## Biaxial strain in the (001) plane and the maximum zone-centre phonon frequency without LO shift of NaCaAsO4 (Pnma)

This section determines the biaxial strain in the (001) plane at which the maximum zone-centre phonon frequency without LO shift of NaCaAsO4 (Pnma) reaches 826 cm⁻¹, within 1 cm⁻¹, using PET-OMat-S calculations in UPET 0.3.1. Calculations are available only at the settings 0, +1.5, +3 and +4.5 %.

Starting at 0 %, the calculation returns 840 cm⁻¹.

The value from the first run, made at the end of the available range, is too high. The search accordingly moves to the settings that remain on one side, beginning with +3 %, which gives 826 cm⁻¹.

This satisfies the tolerance, which concludes the search.